### Which biaxial strain in the (0001) plane yields the wanted mean nearest-neighbour distance in In6SbAs2P3 (P3m1)

Which biaxial strain in the (0001) plane gives In6SbAs2P3 (P3m1) a mean nearest-neighbour distance of 2.5881 Å? A deviation of up to 0.0006 Å is accepted. The mean nearest-neighbour distance is calculated with PBEsol in Quantum ESPRESSO. Only -1.5, -1, -0.5 and 0 % are open to calculation.

The first run, at -1 %, gives 2.5789 Å. The result is too low, and stretching a crystal usually moves its atoms apart. So 0 % is the next setting. It yields 2.5877 Å. This meets the target, 2.5881 Å, within the tolerance. The search took two runs.